TaNbV2O10 (Pm): dependence of the minimum direct gap on strain along [010] under uniaxial stress

Target: a minimum direct gap of 1.83 eV (tolerance 0.01 eV) for TaNbV2O10 (Pm), adjusted through the strain along [010] under uniaxial stress. Method: revPBE, SIESTA. Atomic positions and cell parameters were taken from earlier relaxations with PBE. Calculations are available only at -2, -1, 0, +1 and +2 %.

At 0 %, the first calculation yields 1.77 eV. Too low. With only one run, the direction is unknown, so +1 % was tried next. The result is 1.73 eV. The previous change moved the value away from the target. A run on the opposite side, at −1 %, gives 1.80 eV. Drawing a straight line through the last two points places the target at about −1.9 %. The run at −2 %, the nearest available setting, gives 1.83 eV. The deviation from the target of 1.83 eV is within the tolerance, and the search ends after four runs.

The following table lists all runs in chronological order.

\begin{tabular}{lr}
\hline
strain (\%) & minimum direct gap (eV) \\
\hline
0 & 1.77 \\
1 & 1.73 \\
-1 & 1.80 \\
-2 & 1.83 \\
\hline
\end{tabular}